The goal here is to find the biaxial strain in the (100) plane at which BaCoSO (Cmcm) has an in-plane stress of 1.357 GPa, within 0.200 GPa. We answer this with PET-OMat-S, using UPET 0.3.1. Keep in mind that the settings are fixed in advance. Only -2, -1, +1 and +2 % can be used.

A first calculation at −1 % yields −1.211 GPa.

To correct a value that is too low, we use the fact that more stretching needs more tensile stress. This leads to +1 %, and the run gives 1.245 GPa. That is close enough to 1.357 GPa, and no further runs are needed.